Which of the films with (11-20) faces has the ionisation energy we are after?

The task is to find which of 13 films with (11-20) faces has an ionisation energy of 5.47 eV, within 0.05 eV. We shall calculate the ionisation energy with LDA in CP2K 2026.2, taking one candidate after another. A separate method, PBEsol, was used to relax the crystal structures before these calculations were run.

Earlier calculations give the band gap for every candidate, as shown here.

```
candidate          crystal structure    film  band gap (eV)
Al3AsP2(11-20)                  P3m1   7.8 Å            1.2
Zn3Cd2SeS4(11-20)                R3m   7.9 Å            1.8
NaBiTe2(11-20)                   R3m  10.5 Å            0.9
Cd5TeS4(11-20)                   R3m   8.4 Å            1.4
VTl2CS(11-20)                  P-6m2   3.5 Å            0.2
Al4AsP3(11-20)                   R3m   3.9 Å            2.1
AlGa2InSb4(11-20)               P3m1   6.6 Å            0.5
Ga3In2As5(11-20)                 R3m   6.2 Å            0.3
Pb5TeSeS3(11-20)                 R3m   8.6 Å            1.0
Al4InSb5(11-20)                  R3m   8.8 Å            0.7
Zn2SeS(11-20)                    R3m   5.8 Å            2.1
ZnGeO3(11-20)                    R-3   5.0 Å            2.0
AlIn2P2N(11-20)                 P3m1   3.8 Å            1.8
```

A helpful pattern from earlier results on films with (11-20) faces is that a larger band gap usually comes with a higher ionisation energy. We follow it when choosing. Our first calculation is for Pb5TeSeS3(11-20), and it gives 4.90 eV. The result is below the target, so the next candidate should have a larger band gap. We choose Cd5TeS4(11-20), with 1.4 eV, and get 5.79 eV. Using a linear estimate from the last two results, the target should lie at a band gap of about 1.3 eV. The nearest candidate left is Al3AsP2(11-20), at 1.2 eV, which gives 5.72 eV. It is worth pausing to see why we stop here. The guiding rule, together with what we have calculated, tells us that band gap ought to lie between 1.0 eV and 1.2 eV. When we check the remaining candidates, none of them does. The best result we obtained was for Al3AsP2(11-20), at 5.72 eV, after three runs in all.